Which of 15 crystals that contain niobium has a formation energy of −1.32 eV/atom, within 0.10 eV/atom? This is found by calculations with PBE in VASP, one candidate at a time.

For each candidate, the mean atomic mass is known in advance. The values are as follows.

\begin{tabular}{lr}
\hline
candidate & mean atomic mass (u) \\
\hline
NbN (P6\_3/mmc) & 53 \\
TaNb4CN4 (Amm2) & 62 \\
Sr3CaNb2O9 (P-3m1) & 42 \\
Ti6TaNbSi8 (Fmmm) & 49 \\
NbW3CN3 (Cm) & 87 \\
RbKNb2O6 (P4mm) & 41 \\
NbIrGe (Pnma) & 119 \\
NbSbTe8 (P422) & 124 \\
NbAlNi (Amm2) & 60 \\
Ti2TaNbMo4 (P2/m) & 94 \\
YNb2V4Sn6 (C222) & 92 \\
ZrHfNb2O8 (P2/m) & 49 \\
Ba3TiNb2O9 (P-3m1) & 53 \\
NbMnO4 (I-4m2) & 35 \\
Hf2Nb3N5 (R-3m) & 71 \\
\hline
\end{tabular}

Earlier results for crystals that contain niobium show that those with a higher mean atomic mass mostly have a higher formation energy. This is used to guide the choice.

1. For RbKNb2O6, taken first, a formation energy of −2.54 eV/atom is found.
2. The value is too low. The next candidate, Hf2Nb3N5, has a higher mean atomic mass (71 u). For it, −1.32 eV/atom is obtained.

The crystal sought has therefore been found.